Goal: pick, from 11 crystals with the rock-salt structure, a crystal with a volume per atom of 20.97 Å³ within 0.70 Å³. The volume per atom comes from SCAN runs in VASP, one candidate at a time. We have the mean atomic mass for all candidates in advance, as listed here.

\begin{tabular}{lr}
\hline
candidate & mean atomic mass (u) \\
\hline
ZrSi & 59.65 \\
ScS & 38.51 \\
GaN & 41.87 \\
CaSe & 59.52 \\
BiTe & 168.29 \\
TmN & 91.47 \\
AlP & 28.98 \\
PbS & 119.63 \\
GeTe & 100.11 \\
PbO & 111.60 \\
SiC & 20.05 \\
\hline
\end{tabular}

Among crystals with the rock-salt structure, those with a higher mean atomic mass mostly have a larger volume per atom, according to earlier results. We use this to choose the next candidate. We start with SiC, which gives 8.14 Å³. The value undershoots, so we select GeTe, whose mean atomic mass of 100.11 u is higher. This gives 26.23 Å³. A straight line through the last two results puts the target at a mean atomic mass of about 76.83 u. The closest remaining candidate is TmN, at 91.47 u, and it gives 13.78 Å³. The search ends without a match. The results so far and the search rule put the wanted crystal at a mean atomic mass between 91.47 u and 100.11 u, but no untried candidate falls in that range. The closest result belongs to GeTe, at 26.23 Å³.